Out of 9 crystals that contain silicon, we wanted the one whose band gap is 3.919 eV, give or take 0.300 eV. Each candidate was calculated in turn with HSE06, using VASP. The structures were not relaxed with the same method. That step had been done with PBEsol beforehand.

Before starting, we already had the mean atomic mass for all candidates, given in the following table.

```
candidate      structure  mean atomic mass (u)
Ti2SiGeN4O2           P1                    28
Hf3SiSe8            C2/m                   100
Li2SiO3           Cmc2_1                    15
Si2Sn                 Pm                    58
Hf2Ti4SiGeO16       I222                    38
Li2HgSiTeSe3          Cc                    76
Si5Ge               C2/m                    36
Si2AsP3O14            P1                    22
Si3CO8                C2                    19
```

Among crystals that contain silicon, a higher mean atomic mass has mostly gone with a smaller band gap in earlier results. I used that to guide the choice.

Starting with Si3CO8, the calculated band gap is 7.860 eV.

Too high, so the next choice is a crystal whose mean atomic mass is higher. That is Si2Sn, at 58 u, and it comes out at 0.764 eV.

A straight line through the last two results puts the target at a mean atomic mass of about 41 u. Of the crystals left, Hf2Ti4SiGeO16 comes nearest (38 u), and it gives 3.888 eV.

This crystal is the answer, since its result is within the tolerance of the target.